Which of 13 crystals of space group Cmmm has a longitudinal speed of sound of 6.826 km/s, within 0.100 km/s? The longitudinal speed of sound is calculated with PBEsol in VASP 6.6.1, one candidate at a time.

The volume per atom of each candidate is known from earlier calculations and is listed below.

| candidate | volume per atom (Å³) |
|---|---|
| TiNbGe2 | 16.0 |
| YSc2GaN4 | 11.6 |
| ZrSiO4 | 10.3 |
| NbW2MoSi8 | 13.6 |
| Y3HfN4 | 13.4 |
| TiMo | 15.4 |
| TaW | 16.5 |
| MgCdF4 | 13.1 |
| BaSrAl8 | 22.4 |
| Sc3GaN4 | 10.8 |
| HfGeO4 | 10.9 |
| AgMo3 | 15.6 |
| Al4RuOs | 13.7 |

Among crystals of space group Cmmm, a larger volume per atom has mostly gone with a lower longitudinal speed of sound in earlier results, and the search uses this as a guide.

1. The first candidate is Y3HfN4, with a longitudinal speed of sound of 7.141 km/s.
2. To lower the result, a crystal with a larger volume per atom is taken: Al4RuOs (13.7 Å³). Its result is 6.837 km/s.

This crystal meets the target of 6.826 km/s within the tolerance and is the one that was looked for.